### Required pressure for a target lattice parameter a in AgBr (rock salt)

The lattice parameter a of AgBr (rock salt) depends on the pressure. Target: 5.5716 Å, tolerance 0.0100 Å. Each run is a PBE+D3(BJ) calculation in CP2K 2026.2. Runs are possible at 0, 2, 4, 6 and 8 GPa only.

First run, at 0 GPa: 5.7674 Å. It is known that pressure usually shortens the lattice parameters. The value is too high, so 4 GPa is the next setting. It gives 5.6244 Å. A straight line through the last two runs reaches the target at about 5.5 GPa. The nearest available setting is 6 GPa. It gives 5.5701 Å. This falls within the tolerance, and the search is done.